Sought is the biaxial strain in the (001) plane at which TiW4 (Fmmm) has a strain normal to the plane of -0.636 %, within 0.100 %. Calculations with PBEsol in VASP are used. Calculations can be carried out only at -1.6, -0.8, +0.8 and +1.6 %.

Starting at +1.6 %, the result is -1.395 %. It is known that a crystal that is stretched in a plane usually gets thinner across it. With the current value too low, -0.8 % was therefore chosen next, and 0.657 % was obtained.

Linear estimation from the last two runs gives about +0.71 %. The run is made at +0.8 %, the closest available, with the result -0.681 %. This is within the tolerance, and the search ends.